Aim of this experiment: find the pressure that brings the mean nearest-neighbour distance of ZrTiN2 (P4/mmm) to 2.1959 Å (tolerance 0.0010 Å). Method: PBEsol, as implemented in Quantum ESPRESSO 7.5. No settings other than 0, 2, 4 and 8 GPa can be used for a run.

We start at 0 GPa and obtain 2.1989 Å.
Known from physics: pressure usually brings the atoms closer together. With the current value too high, the search moves to 2 GPa and obtains 2.1937 Å.
Result of the search: no setting found. Neighbouring settings 0 GPa and 2 GPa give values on either side of the target of 2.1959 Å, and both are outside the tolerance. Closest setting: 2 GPa, at 2.1937 Å. Linear estimate for the target: about 1.2 GPa.